Tuning the lattice parameter c of GaP (wurtzite) by share of P replaced by N

At which share of P replaced by N does the lattice parameter c of GaP (wurtzite) come to 5.207 Å, within 0.060 Å? We answer this with PBE calculations in VASP 6.6.1. Calculations are available only at 0, 16.7, 66.7, 83.3 and 100 %.

The calculation at 0 %, the starting point, gives 6.395 Å. At the extreme setting the first result was too high, which leaves settings on one side only. The next run, at 66.7 %, gave 5.596 Å. A straight line through the two most recent points meets the target near 99 %. The run at 100 %, the nearest possible setting, yields 5.244 Å. This value falls within the tolerance, and no further runs are needed.